## Adjustment of thickness of a film with (11-20) faces to reach the required surface energy of CoAg (WC type)

For CoAg (WC type), the thickness of a film with (11-20) faces is varied until the surface energy equals 1.343 J/m² within 0.008 J/m². Each run is a PBEsol calculation in GPAW. Only the settings 5.3, 6.7, 8 and 9.3 Å can be run.

The search starts at 8 Å, which gives 1.256 J/m². Too low. To establish the direction, the next run is at 9.3 Å, which gives 1.238 J/m².

The result moved away from the target, so the search reverses to 6.7 Å, which gives 1.339 J/m². This satisfies the tolerance, so no further runs are needed. Total: three runs.